**The minimum direct gap of crystals of two elements and the search for a target value**

Which of 15 crystals of two elements has a minimum direct gap of 2.7 eV, within 0.2 eV? To answer this, candidates are calculated one after another with mTASK in VASP. Before these calculations, the structures were relaxed with a different method, HSE06+D3. The mean atomic mass is already known for each candidate and is listed in the table below.

| candidate | structure | mean atomic mass (u) |
|---|---|---|
| CO2 | Pbcn | 15 |
| SiTe2 | P2_1/c | 94 |
| CS2 | rutile | 25 |
| GeBr3 | R-3 | 78 |
| MoSe2 | P6_3/mmc | 85 |
| SnF4 | C2/c | 39 |
| GaS | R-3m | 51 |
| SnS2 | P6_3mc | 61 |
| MoS2 | P6_3/mmc | 53 |
| Te2C | rutile | 89 |
| GeI3 | R-3 | 113 |
| GaTe | R-3m | 99 |
| Se2C | P4_2/mnm | 57 |
| WS2 | R3m | 83 |
| GeCl3 | R-3 | 45 |

The next candidate was chosen using a trend from earlier results for crystals of two elements: a higher mean atomic mass mostly goes with a smaller minimum direct gap. The first candidate is WS2, and its minimum direct gap comes out as 2.2 eV. The result is below the target, so we choose a crystal with a lower mean atomic mass, namely SnS2 (61 u). It gives 2.7 eV. The search stopped here, since this crystal gives the required value within the tolerance.